The target is a maximum zone-centre phonon frequency without LO shift of 961.24 cm⁻¹, within 30.00 cm⁻¹. The candidates are 14 crystals that contain niobium. They are calculated one after the other with PET-OMAD-S in UPET 0.3.1. For guidance, here is the known mean atomic mass of each candidate:

| candidate | structure | mean atomic mass (u) |
|---|---|---|
| NaNbS2 | P6_3/mmc | 45.00 |
| ScNbGa4 | F222 | 69.46 |
| ZrNb3Al2C2 | P3m1 | 55.99 |
| Ti3NbAl4 | P4/mmm | 43.05 |
| NbGaTe2 | P-3m1 | 104.46 |
| Nb2BiPS4 | P-3m1 | 69.25 |
| Hf3TiNb2N6 | C2/m | 71.10 |
| NbSiN2 | I4_1/amd | 37.25 |
| TiNbMo2 | Heusler | 83.17 |
| TiNb5N6 | Cmmm | 49.70 |
| NbSi7C8 | P3m1 | 24.10 |
| RbNbS3 | Amm2 | 54.91 |
| NbAlN | P4/nmm | 44.63 |
| TaNb2VO10 | Pm | 41.26 |

For crystals that contain niobium, mean atomic mass and maximum zone-centre phonon frequency without LO shift mostly move in opposite directions in earlier results. A higher mean atomic mass thus points to a lower maximum zone-centre phonon frequency without LO shift. This rule is limited to crystals that contain niobium. For the first candidate, Hf3TiNb2N6, the maximum zone-centre phonon frequency without LO shift is 607.79 cm⁻¹. The value falls short. A lower mean atomic mass should help, so TaNb2VO10 (41.26 u) is next. It gives 973.85 cm⁻¹. The result matches the target within the tolerance. The search ends with this crystal after two runs.